**Finding the biaxial strain in the (0001) plane that gives Be3Cd3Se5S (P3m1) the wanted minimum direct gap**

We searched for the biaxial strain in the (0001) plane that brings the minimum direct gap of Be3Cd3Se5S (P3m1) to 1.003 eV within 0.030 eV, calculating each setting with r2SCAN in VASP. Before the calculations, the structures were relaxed with a different method, PBE. Calculations are available only at -4.5, -3, -1.5 and 0 %, so the answer is limited to these settings.

The search began at 0 %, where the value is 1.410 eV.
With the first run at an extreme setting giving too high a value, there was only one way to go, and -3 % was run next, giving 1.011 eV.
This lies within the tolerance around the target of 1.003 eV, so the search ends after two runs.